The goal was to identify which of 10 crystals of two elements has a Debye temperature of 170.85 K to within 30.00 K. For this purpose, the Debye temperature was calculated with rev-vdW-DF2 in CP2K 2026.2, one candidate after another. For all candidates, the mean atomic mass is available in advance and is summarized below.

| candidate | mean atomic mass (u) |
|---|---|
| CdO (rock salt) | 64.20 |
| Si3N4 (I-43d) | 20.04 |
| BSb (zinc blende) | 66.28 |
| YZn (CsCl type) | 77.14 |
| TaW (CsCl type) | 182.39 |
| PbTe (rock salt) | 167.40 |
| TiB2 (P6/mmm) | 23.16 |
| ScPt (CsCl type) | 120.02 |
| NbN (WC type) | 53.46 |
| RbF (rock salt) | 52.23 |

Earlier results for crystals of two elements link a higher mean atomic mass to a lower Debye temperature in most cases, and this tendency served as a guide in choosing among them. We began with RbF, for which the calculation yields 232.49 K. This is above the target, so we turned to a crystal with a higher mean atomic mass, namely CdO (64.20 u), which gives 342.65 K. The result for CdO did not follow the expected trend and moved away from the target, a reminder that the mean atomic mass is not all that matters. The search went on from there. As the value lies above the target, the search continued with YZn, which has a higher mean atomic mass of 77.14 u and gives 286.48 K. A straight line through the last two results puts the target at a mean atomic mass of about 103.78 u. Of those left, ScPt comes nearest (120.02 u), and it gives 256.43 K. The value exceeds the target, and we therefore selected PbTe, whose mean atomic mass of 167.40 u is higher. Its calculation gives 178.95 K. With agreement within the tolerance, this crystal is the one sought, found after five runs.